# A screen of crystals that contain indium by maximum zone-centre phonon frequency without LO shift

To find a crystal with a maximum zone-centre phonon frequency without LO shift of 728 cm⁻¹, within 20 cm⁻¹, candidates from a set of 8 crystals that contain indium are calculated one by one. The calculations use PBE in the unnamed code. Each candidate's mean atomic mass was available from the start and is listed below.

| candidate | mean atomic mass (u) |
|---|---|
| AlGaIn5N7 (R3m) | 55 |
| InAsO4 (Cmmm) | 42 |
| GaIn4P5 (I-4m2) | 68 |
| Al3GaIn2P6 (P3m1) | 47 |
| GaIn2Sb3 (Cm) | 111 |
| Al2InAsP2 (P3m1) | 51 |
| AlIn4Sb3P2 (R3m) | 91 |
| Ga3InSb2As2 (P3m1) | 90 |

Within crystals that contain indium, previous results show an opposite trend between the two properties: as the mean atomic mass increases, the maximum zone-centre phonon frequency without LO shift mostly decreases. The next candidate is chosen with this in mind.

The first candidate is AlIn4Sb3P2, and its maximum zone-centre phonon frequency without LO shift comes out as 309 cm⁻¹. To bring the result up, the search picks a crystal with a lower mean atomic mass: InAsO4 (42 u). It gives 733 cm⁻¹. It matches the target of 728 cm⁻¹, so the search ends here.